Finding the biaxial strain in the (11-20) plane at which InSb (wurtzite) has the desired density

At what biaxial strain in the (11-20) plane does the density of InSb (wurtzite) reach 5.502 g/cm³, within 0.006 g/cm³? This is determined by calculations with MACE-MPA-0 in MACE. Runs can be carried out at the following settings only: -1, -0.5, 0, +0.5 and +1 %.

Starting at 0 %, the result is 5.442 g/cm³. It is known that stretching a crystal usually lowers its density. With the current value too low, this points to -1 % as the next setting, which gives 5.503 g/cm³. Since this is within the tolerance, the search is closed, having taken two runs in total.